From 13 films that contain mercury, find one with a band gap of 1.12 eV, to within 0.06 eV. Candidates are calculated singly with PBEsol in VASP. Earlier calculations give the following values of mean nearest-neighbour distance for the candidates.

```
candidate          crystal structure    film  mean nearest-neighbour distance (Å)
CdHg4S5(100)                    Imm2   6.2 Å                               2.4861
Cd2HgSeS2(11-20)                P3m1   6.3 Å                               2.5060
MgCd2HgSe4(010)                   Cm  10.7 Å                               2.5782
ZnCdHgTe3(11-20)                P3m1   6.7 Å                               2.6837
Be3HgSe2S2(11-20)                R3m   9.1 Å                               2.1690
KHgS(001)                       C2/m  14.2 Å                               2.8181
HgTe(100)                      I-4m2  11.8 Å                               2.9994
KHg2(110)                       Imma   6.5 Å                               3.1519
Mg3Zn2HgO6(100)                   C2   4.9 Å                               1.9082
Hg2SeS(010)                       Cm   4.3 Å                               2.4781
ZnHgSe2(11-20)                   R3m  10.4 Å                               2.4688
Cd2Hg3Te4Se(100)                Imm2   6.8 Å                               2.7202
MgZn2HgS4(11-20)                P3m1   7.8 Å                               2.3304
```

Guide for the choice: in earlier results for films that contain mercury, the band gap is mostly smaller where the mean nearest-neighbour distance is larger.

Candidate one, Be3HgSe2S2(11-20), has a band gap of 1.37 eV. The result lies above the target, so MgZn2HgS4(11-20), whose mean nearest-neighbour distance is larger at 2.3304 Å, is tried. It gives 1.98 eV. With MgZn2HgS4(11-20), the result moved away from the target, which the rule of thumb did not predict. Mean nearest-neighbour distance is not everything, and the search continues. Since the value is too high, the search moves to a larger mean nearest-neighbour distance. The choice is KHgS(001) (2.8181 Å), which gives 1.08 eV. Here the crystal meets the target of 1.12 eV, and no further candidates need checking.